The question here is which share of Si replaced by Ga brings the lattice parameter c of Si6GeC5 (Pmm2) to 4.58 Å, with a tolerance of 0.01 Å. The runs were done with r2SCAN in the unnamed code. Keep in mind that runs can be done only at 0, 4.17, 8.33 and 16.67 %.

At 8.33 %, the first result is 4.61 Å. Too high so far, and with one point the direction is unknown. The run at 4.17 % gives 4.58 Å. This result is close enough to 4.58 Å, so we stop here.